**Reaching a target mean nearest-neighbour distance in Fe (I4/mmm) by varying the biaxial strain in the (001) plane**

The aim is to find the biaxial strain in the (001) plane at which the mean nearest-neighbour distance of Fe (I4/mmm) reaches 2.3951 Å, within 0.0020 Å. Calculations with PBE in GPAW are used to answer this. Only the settings -1.5, -1, -0.5 and 0 % were available for the runs.

At 0 %, the first calculation gives a value of 2.4307 Å. At this point the result is too high. It is known that stretching a crystal usually moves its atoms apart. This points the search toward −0.5 %, where the value is 2.4184 Å. A linear estimate from the last two results places the target near −1.45 %, so the next run is at −1.5 %, the closest available setting. It yields 2.3941 Å. Since this falls within the tolerance, the search is finished.

The runs discussed above are summarized below, listed in the sequence in which they were made.

```json
[
  {"strain (%)": 0, "mean nearest-neighbour distance (Å)": 2.4307},
  {"strain (%)": -0.5, "mean nearest-neighbour distance (Å)": 2.4184},
  {"strain (%)": -1.5, "mean nearest-neighbour distance (Å)": 2.3941}
]
```